Among 15 crystals that contain bromine, one is wanted with a transverse speed of sound of 1.52 km/s, give or take 0.04 km/s. The transverse speed of sound comes from PBEsol calculations in Quantum ESPRESSO, run for one candidate at a time. The mean nearest-neighbour distance of each candidate comes from earlier calculations and is collected in the following table.

```
candidate                   mean nearest-neighbour distance (Å)
CaMgAsBr (Pmm2)                                            2.67
CsLi3Br4 (Pm-3m)                                           3.14
CsCaBr3 (cubic perovskite)                                 3.05
RbAgBr2 (P4/mmm)                                           3.12
Cs4IBr3 (Im-3m)                                            3.74
Li3AgBr4 (Pm-3m)                                           2.77
Rb4IBr3 (Pm-3m)                                            3.49
Na4BrCl3 (Pm-3m)                                           2.85
Zn2CdBr4F2 (I4/mmm)                                        2.32
Rb4Br3Cl (Pm-3m)                                           3.39
H4BrN (P-43m)                                              1.27
CsBrO3 (R3m)                                               1.99
InBr (Cmcm)                                                2.99
Cs2IBr (Heusler)                                           3.80
LiBr (NiAs type)                                           2.70
```

Among crystals that contain bromine, a larger mean nearest-neighbour distance has mostly gone with a lower transverse speed of sound in earlier results. That is a useful guide for picking the next candidate.

Starting with Zn2CdBr4F2, the calculation gives 1.84 km/s.

Since the result is above the target, a crystal with a larger mean nearest-neighbour distance comes next. Na4BrCl3, at 2.85 Å, gives 2.39 km/s.

With Na4BrCl3, the result went the wrong way. The mean nearest-neighbour distance alone does not decide the outcome, and the search carries on. To bring the value down, a crystal with a larger mean nearest-neighbour distance is needed. Cs2IBr, with a mean nearest-neighbour distance of 3.80 Å, gives 1.22 km/s.

A linear estimate based on the last two results gives a mean nearest-neighbour distance of about 3.56 Å. Since Rb4IBr3 is nearest among those left, at 3.49 Å, it is calculated next and gives 1.36 km/s.

Drawing a straight line through the two latest results, the target should lie near a mean nearest-neighbour distance of 3.14 Å. The closest remaining candidate is CsLi3Br4 (3.14 Å), which yields 1.67 km/s.

The last two results, joined by a straight line, suggest a mean nearest-neighbour distance of about 3.31 Å. Next is therefore Rb4Br3Cl, at 3.39 Å, the nearest remaining candidate, giving 1.48 km/s.

This is the crystal that was being looked for, so the search ends here.